## Adjusting the pressure to reach a target volume per atom in Co2PF (R-3m)

I looked for the pressure at which Co2PF (R-3m) has a volume per atom of 9.88 Å³, allowing 0.02 Å³ either way, using PBEsol in Quantum ESPRESSO. Please keep in mind that the runs are restricted to 0, 2, 4 and 6 GPa.

I began at 0 GPa, which gave 10.06 Å³. It is known that pressure lowers the volume per atom. As the value was too high, the next run used 4 GPa, and the result was 9.84 Å³. As the runs at 0 GPa and 4 GPa lie on either side of the target, the next run was at 2 GPa, between them, giving 9.95 Å³. The search ends without a suitable setting. Between the neighbouring settings 2 GPa and 4 GPa, the results enclose 9.88 Å³, yet both fall outside the tolerance. The nearest is 4 GPa, at 9.84 Å³, and linear interpolation places the target at roughly 3.3 GPa.